One at a time, 11 crystals that contain calcium are calculated with PBEsol in the unnamed plane-wave code until one has a maximum zone-centre phonon frequency without LO shift of 408.41 cm⁻¹, within 20.00 cm⁻¹.

Earlier calculations give the bulk modulus of each candidate, as listed below.

| candidate | bulk modulus (GPa) |
|---|---|
| Ca3SiTe (P-6m2) | 37.13 |
| CaB3C3 (R3m) | 142.43 |
| Sr2Ca2BiSbO (I4mm) | 46.95 |
| Sr2Ca2As2O (Imm2) | 52.84 |
| SrCaZr2O6 (Fm-3m) | 165.63 |
| Ca2Ir2O5 (Pbam) | 179.85 |
| CaPb3Se2S2 (P4/mmm) | 56.74 |
| SrCaMg4Sb4 (P2/m) | 41.58 |
| CaMnF6 (Fm-3m) | 62.50 |
| CaCoNiGe2 (I-4m2) | 100.67 |
| CaMg2Sb2 (P-3m1) | 42.63 |

Earlier results for crystals that contain calcium show that those with a higher bulk modulus mostly have a higher maximum zone-centre phonon frequency without LO shift. This guides the choice here, though the rule is drawn from crystals that contain calcium only.

1. Starting with Sr2Ca2BiSbO, the result is 287.45 cm⁻¹.
2. Since the value is too low, CaMnF6 is chosen for its higher bulk modulus of 62.50 GPa. Its result is 648.34 cm⁻¹.
3. Linear estimate from the last two results: a bulk modulus of about 52.16 GPa. The closest remaining candidate is Sr2Ca2As2O, at 52.84 GPa. It gives 405.93 cm⁻¹.

This is the crystal that was looked for, so the search ends here.